Search over 11 crystals that contain gallium. Target c-axis lattice thermal conductivity at 300 K: 24.5 W/(m K) within 3.0 W/(m K). Each candidate is a separate PET-MAD-S 1.6 calculation in UPET.

Earlier calculations give the Debye temperature for every candidate. These values are listed here.

| candidate | structure | elastic Debye temperature (K) |
|---|---|---|
| GaIn5P6 | P3m1 | 302.91 |
| GaBP2 | P-4m2 | 623.94 |
| GaB2SbAs2 | P3m1 | 441.18 |
| Ga3SbAsP | P3m1 | 315.95 |
| Al3Ga3Sb5As | P3m1 | 276.34 |
| AlGa5As2P4 | P3m1 | 390.82 |
| Ga2InAsP2 | I-4m2 | 333.99 |
| Al4GaN5 | I-4 | 862.19 |
| AlGa2N3 | I-4m2 | 704.61 |
| GaCuSe2 | I-42d | 267.32 |
| Al2GaIn2N5 | R3m | 552.82 |

Known trend for crystals that contain gallium: Debye temperature and c-axis lattice thermal conductivity at 300 K mostly rise together. The choice of candidates follows this. Starting candidate: Al4GaN5, with 92.0 W/(m K). Too high. So the next pick has a lower Debye temperature. GaB2SbAs2, with 441.18 K, gives 35.8 W/(m K). The two latest results on a straight line point to a Debye temperature near 356.53 K. Of the remaining crystals, Ga2InAsP2 is closest, with 333.99 K. It gives 24.7 W/(m K). This crystal fits. The search is complete after three runs.